To find the biaxial strain in the (001) plane at which AlIn2Sb2As (Imm2) has a volume per atom of 30.4 Å³ (within 0.1 Å³), I ran a series of PBE calculations in VASP 6.6.1. Runs are possible at -4.5, -3, -1.5 and 0 % and at no other settings.

At 0 %, the calculation gives 31.9 Å³. Because stretching a crystal usually gives it more volume, and the current value is too high, the appropriate next step is -3 %. The run there gives 30.9 Å³.

Linearly, the target would be reached at about -4.5 %. The nearest setting available is -4.5 %, and it yields 30.4 Å³. The target is met at -4.5 %, where the calculation gives 30.4 Å³. In total, three runs were made.